Lattice parameter c of BaZr2SnO6 (Pmm2) as a function of share of Zr replaced by Hf

This search finds the share of Zr replaced by Hf that brings the lattice parameter c of BaZr2SnO6 (Pmm2) to 4.2398 Å, with a tolerance of 0.0040 Å. All runs were done with MACE-MPA-0+D3(BJ) in MACE. For this question, the choice is limited to 0, 25, 50, 75 and 100 %, since those are the only settings at which runs are possible.

A first calculation at 75 % returns 4.2000 Å.

The value is below the target. With only one point we cannot tell the direction, so we try 50 %, which gives 4.2155 Å.

The last two runs suggest, by a straight line, a setting of about 11 %. At 0 %, the closest available, the result is 4.2509 Å.

A straight line through the last two runs reaches the target at about 16 %. The nearest available setting is 25 %, which gives 4.2327 Å.

Between the neighbouring settings 0 % and 25 % the result passes through the target of 4.2398 Å, but neither setting lands inside the tolerance. The best available is 25 %, giving 4.2327 Å. A straight-line estimate places the crossing near 15 %.